Which of these 8 crystals of space group Pm reaches an effective electron mass of 0.098 mₑ? A miss of up to 0.010 mₑ is allowed. We compute the effective electron mass of one candidate after another, using PBE in GPAW. The structures were relaxed beforehand with PBEsol. Earlier calculations give the minimum direct gap of each candidate. They are listed below.

<table>
<tr><th>candidate</th><th>minimum direct gap (eV)</th></tr>
<tr><td>ZnAl2GeN4</td><td>1.6</td></tr>
<tr><td>Zn3CdO4</td><td>0.4</td></tr>
<tr><td>Cd2SeS</td><td>0.8</td></tr>
<tr><td>ZnAl2SiN4</td><td>2.5</td></tr>
<tr><td>ZnAl2SnN4</td><td>0.8</td></tr>
<tr><td>Y6ZnSiN8</td><td>1.3</td></tr>
<tr><td>MgBe3O4</td><td>5.6</td></tr>
<tr><td>ZnBe3SeO3</td><td>0.4</td></tr>
</table>

Earlier results for crystals of space group Pm show a pattern. Those with a larger minimum direct gap mostly have a larger effective electron mass. This guides our choice.

We begin with Y6ZnSiN8. It gives 0.395 mₑ. The result is above the target. We move to Zn3CdO4, with a smaller minimum direct gap of 0.4 eV. Its result is 0.087 mₑ. The result is below the target. We move to Cd2SeS, with a larger minimum direct gap of 0.8 eV. Its result is 0.095 mₑ. That matches 0.098 mₑ. The search ends after three runs.